The maximum zone-centre phonon frequency without LO shift is to be 878.3 cm⁻¹, within 40.0 cm⁻¹, for one of 10 crystals of four elements. Candidates are calculated singly with SevenNet-l3i5+D3(BJ), using SevenNet. The following table lists the mean nearest-neighbour distance for each candidate, taken from earlier calculations.

```
candidate    structure  mean nearest-neighbour distance (Å)
AlIn3Sb2P2         R3m                                 2.61
NaLiTa2Se6         R32                                 2.55
LiLaH2F2           R3m                                 2.11
Sr2SiCO6           R32                                 1.65
TaBi2SbO8         P2/c                                 1.96
Na2TaNbO6           R3                                 2.02
Zn4Cd3Se3S4        R3m                                 2.42
Cd4SiSnO8         P2/m                                 2.05
WMo2Se3S3           Cm                                 2.45
NdLu2YO6           R32                                 2.19
```

Earlier results suggest that, for crystals of four elements, a larger mean nearest-neighbour distance usually comes with a lower maximum zone-centre phonon frequency without LO shift, so we choose accordingly.

We begin with NdLu2YO6, which gives 663.3 cm⁻¹. The result is too low, so a crystal with a smaller mean nearest-neighbour distance comes next: Na2TaNbO6, with a mean nearest-neighbour distance of 2.02 Å. It gives 905.1 cm⁻¹. That matches the target within the tolerance, and the search is complete after two runs.